For ZrCl3 (P6_3/mcm), the biaxial strain in the (11-20) plane is varied until the density comes within 0.010 g/cm³ of 3.168 g/cm³, with each setting calculated in VASP at the PBE+D3(BJ) level. The available settings are limited to -2, -1, 0, +1 and +2 %, and no runs are possible at other values.

At 0 %, a value of 3.146 g/cm³ is obtained in the first run. Because stretching a crystal usually lowers its density and the current value is too low, -2 % is chosen for the next run. It yields 3.243 g/cm³. Since the results at -2 % and 0 % bracket the target, a run at -1 % is carried out next and yields 3.195 g/cm³. No setting meets the tolerance. The target of 3.168 g/cm³ lies between the results for the neighbouring settings -1 % and 0 %, but neither result is close enough. The closest is 0 %, with 3.146 g/cm³. A straight line between the two results reaches the target at about -0.4 %.

For reference, all runs are tabulated below in order of execution.

| strain (%) | density (g/cm³) |
|---|---|
| 0 | 3.146 |
| -2 | 3.243 |
| -1 | 3.195 |